The aim is to find the thickness of a film with (010) faces at which CoNiGe2 (Pmn2_1) has a mean nearest-neighbour distance of 2.379 Å, to within 0.001 Å. Calculations use PBE in the unnamed code. The setting can take the values 5.3, 10.7, 16 and 21.3 Å, and runs at intermediate settings are not possible.

The first run, at 21.3 Å, gives 2.351 Å.
Run one was made at the edge of the available settings. Its value was too low, which leaves settings on one side only. Setting 16 Å comes next and gives 2.355 Å.
The value moved toward the target without reaching it. At 10.7 Å, further on, the result is 2.362 Å.
Going further in the same direction, the run at 5.3 Å gives 2.379 Å.
With this, the target is met and the search is complete.